For a set of 10 films with (010) faces, a candidate with a minimum direct gap of 2.902 eV, within 0.070 eV, was sought. The calculations were performed with VASP 6.6.1 and PBE, one candidate at a time. Earlier calculations provide the mean nearest-neighbour distance for every candidate. These values are given below.

| candidate | crystal structure | film | mean nearest-neighbour distance (Å) |
|---|---|---|---|
| AlBN2(010) | Cm | 8.2 Å | 1.5715 |
| Ag2Te(010) | P2_1/c | 4.5 Å | 2.7328 |
| Al4GaSb4As(010) | Cm | 8.7 Å | 2.5974 |
| Zn2SeS(010) | Pmc2_1 | 6.8 Å | 2.3685 |
| AlGa5P6(010) | Cm | 5.8 Å | 2.3599 |
| Ge2Sn2Te3Se(010) | Cm | 4.3 Å | 2.7675 |
| BiSb(010) | P2_1/m | 6.7 Å | 2.8807 |
| Mg2ZnO3(010) | Immm | 4.3 Å | 2.1222 |
| GeSn2Te2Se(010) | P2_1/m | 8.7 Å | 2.8079 |
| TaNbO5(010) | P2_1/m | 7.7 Å | 1.8676 |

The choice of the next candidate was based on earlier results for films with (010) faces, according to which a larger mean nearest-neighbour distance is mostly accompanied by a smaller minimum direct gap.

Initially, Ge2Sn2Te3Se(010) was calculated, and its minimum direct gap was found to be 0.795 eV. This result is too low, so a crystal with a smaller mean nearest-neighbour distance was chosen next: TaNbO5(010), whose mean nearest-neighbour distance is 1.8676 Å. It gave 2.948 eV. This crystal matches the target of 2.902 eV within the tolerance and was accordingly taken as the result of the search.